We seek the biaxial strain in the (001) plane at which CaCdSn2 (P4/mmm) has a mean nearest-neighbour distance of 3.3031 Å. A deviation of 0.0008 Å is accepted. The mean nearest-neighbour distance is calculated with PBE, using Quantum ESPRESSO 7.5. Calculations are available only at the following settings: -1.2, 0, +1.2 and +2.4 %.

We begin at 0 %. The result is 3.2972 Å. So far the result is too low. It is known that stretching a crystal usually moves its atoms apart. The search therefore moves to +1.2 %. The value there is 3.3032 Å. This is within the tolerance. No further run is needed. An interpolation between the runs places the exact value of 3.3031 Å at about +1.18 %.